# Which of the crystals of space group R3m had the wanted minimum direct gap

We looked among 9 crystals of space group R3m for one whose minimum direct gap came to 0.39 eV, within 0.05 eV, calculating one candidate after another with revTPSS in VASP. The atomic positions and cells came from an earlier relaxation with PBEsol. The mean atomic mass was already known for every candidate, as the table below lists.

| candidate | mean atomic mass (u) |
|---|---|
| Al3B2As5 | 47.72 |
| Al3Ga2AsP4 | 41.92 |
| Ge2TeS | 76.23 |
| SrSnPCl | 68.19 |
| MgZn3O4 | 35.56 |
| AlBP2 | 24.93 |
| MgZn4S5 | 44.61 |
| Zn2Cd3Se2S3 | 72.21 |
| Zn3Cd2Se2S3 | 67.51 |

For crystals of space group R3m, earlier results suggested that a higher mean atomic mass usually meant a smaller minimum direct gap, so the search followed that lead.

MgZn4S5 was calculated first. Its minimum direct gap came to 2.45 eV.

Since the value was above the target, Ge2TeS was tried next, with a higher mean atomic mass of 76.23 u. The result was 0.36 eV.

Ge2TeS met the target with 0.36 eV, after two runs.